Calculations with PBEsol (GPAW) were used to establish which biaxial strain in the (001) plane brings the in-plane stress of Si2Ge (C2/m) to 2.3 GPa, with a tolerance of 0.5 GPa. Only the settings -3, -1.5, +1.5 and +3 % were accessible in the calculations.

A value of −2.7 GPa is obtained in the first run, at −1.5 %. Because more stretching needs more tensile stress, a result that is too low points to +1.5 % as the next setting. That run gives 2.5 GPa. Thus +1.5 % is the setting sought, with 2.5 GPa, reached in two runs. Between the runs, interpolation gives about +1.38 % as the setting for exactly 2.3 GPa.